### Search for the biaxial strain in the (110) plane that sets the band gap of KLaSn2O6 (P4/mmm)

The aim is to find the biaxial strain in the (110) plane at which KLaSn2O6 (P4/mmm) has a band gap of 1.625 eV, within 0.020 eV. The band gap is calculated with PBEsol+SOC in the unnamed plane-wave code. The available settings are limited to -1, 0, +1 and +2 %.

A first calculation at 0 % gives 1.501 eV. This lies below the target, and the direction is not yet known. The second run, at −1 %, gives 1.629 eV. With 1.629 eV at −1 %, the target of 1.625 eV is met after two runs. Interpolation between the runs places exactly 1.625 eV at about −0.97 %.